### Picking from single layers by ionisation energy

Search among 10 single layers for an ionisation energy of 5.867 eV, tolerance 0.060 eV. Each candidate run separately with LDA in CP2K 2026.2. Earlier calculations give the band gap of each candidate. They are listed below.

```
candidate  band gap (eV)
Sn2SeS              0.93
Ge2Sb2Se5           0.50
Ga3SeS2             2.17
BiI3                2.46
SbI3                2.13
GaSBr               1.35
MgCl2               5.90
Al3BN4              3.42
BiSbSeS2            0.56
TiGeO3              1.65
```

For single layers, a larger band gap mostly goes with a higher ionisation energy. That is from earlier results. We use it to pick the next candidate.

Started with TiGeO3. Got 5.774 eV. Too low a result points to a larger band gap, and Ga3SeS2, at 2.17 eV, is calculated next, yielding 5.878 eV. This crystal is the one we wanted. Search done after two runs.